Screening bismuth-doped crystals by substitution energy

The aim was to find which of 8 bismuth-doped crystals had a substitution energy of 2.453 eV, within 0.300 eV. The substitution energy was calculated for one candidate at a time with r2SCAN in the unnamed plane-wave code. Each candidate's change in volume per atom, as obtained in earlier calculations, is given in the following table.

```json
[
  {"candidate": "GeSn2Te4", "crystal structure": "P-1", "defect": "Bi-doped, cell of 35 atoms", "change in volume (%)": 0.848},
  {"candidate": "TaNO", "crystal structure": "C2/m", "defect": "Bi-doped, cell of 48 atoms", "change in volume (%)": 1.335},
  {"candidate": "Sc2Ge2O7", "crystal structure": "C2/m", "defect": "Bi-doped, cell of 33 atoms", "change in volume (%)": 2.087},
  {"candidate": "RhSn2", "crystal structure": "I4/mcm", "defect": "Bi-doped, cell of 24 atoms", "change in volume (%)": 1.122},
  {"candidate": "TiNb2N3", "crystal structure": "Cmcm", "defect": "Bi-doped, cell of 24 atoms", "change in volume (%)": 4.981},
  {"candidate": "ThGeSe", "crystal structure": "I4/mmm", "defect": "Bi-doped, cell of 30 atoms", "change in volume (%)": 1.408},
  {"candidate": "Cu2GeSe3", "crystal structure": "Imm2", "defect": "Bi-doped, cell of 30 atoms", "change in volume (%)": 2.194},
  {"candidate": "Mg2SiO4", "crystal structure": "P-3m1", "defect": "Bi-doped, cell of 42 atoms", "change in volume (%)": 3.802}
]
```

The choice of candidates followed a trend seen in earlier results for bismuth-doped crystals: where the change in volume per atom was larger, the substitution energy was mostly higher as well.

1. The first candidate was Bi-doped Mg2SiO4, with a calculated substitution energy of 8.214 eV.
2. Above target, so the search moved to a smaller change in volume per atom: Bi-doped ThGeSe (1.408 %) gave 0.359 eV.
3. Linear estimate of the change in volume per atom at the target: about 2.046 %. Nearest remaining candidate: Bi-doped Sc2Ge2O7 (2.087 %). Result: 4.330 eV.

The search, aimed at 2.453 eV, stopped with no candidate left to try in the indicated range. The data collected and the rule guiding the search put the change in volume per atom of the wanted crystal between 1.408 % and 2.087 %. The closest value obtained was 4.330 eV, for Bi-doped Sc2Ge2O7.